Problem: which of 9 crystals of the WC type has a density of 3.741 g/cm³, within 0.300 g/cm³? The density is calculated for one candidate at a time with PBEsol in Quantum ESPRESSO. For every candidate, the mean atomic mass is known in advance:

```
candidate  mean atomic mass (u)
ZrAl                       59.1
VMn                        52.9
ZrTe                      109.4
TaCu                      122.2
WN                         98.9
NbS                        62.5
VSe                        65.0
VN                         32.5
TiAl                       37.4
```

To guide the choice, we use a trend from earlier results for crystals of the WC type: those with a higher mean atomic mass mostly have a higher density. To start, we take TaCu, which gives 13.615 g/cm³. To bring the value down, TiAl is calculated (mean atomic mass 37.4 u, lower): 3.837 g/cm³. That result matches the target of 3.741 g/cm³, and the search stops after two runs.